Problem: find the pressure for which the mean nearest-neighbour distance of La2ScGaO6 (P4/mmm) is 2.0343 Å, within 0.0030 Å. Method: calculations with LDA, carried out in VASP. Keep in mind that the crystal can be computed at 0, 5, 10 and 20 GPa only.

Starting at 0 GPa, we obtain 2.0896 Å. It is known that pressure usually brings the atoms closer together. Since the value so far is too high, this points the search toward 10 GPa, and that setting gives 2.0596 Å. The linear estimate from the last two runs is about 18.4 GPa. The closest setting we can use is 20 GPa, and there the result is 2.0345 Å. No more runs are needed, since this result is within the tolerance of the target.